## Finding the biaxial strain in the (100) plane that gives SiSn (Pmma) a target density

This work finds, by vdW-DF-C09 calculations with SIESTA 5.4.2, the biaxial strain in the (100) plane for which the density of SiSn (Pmma) equals 4.67 g/cm³ to within 0.01 g/cm³. The accessible settings are limited to -3.6, -2.4, -1.2 and 0 %.

Initially, at 0 %, the value is 4.46 g/cm³. The value so far is too low. Since stretching a crystal usually lowers its density, the next run uses -2.4 % and gives 4.61 g/cm³. Linear estimation from the last two points suggests about -3.4 %, so -3.6 % is run next, yielding 4.67 g/cm³. The result agrees with the target of 4.67 g/cm³ within the tolerance, and the search is complete.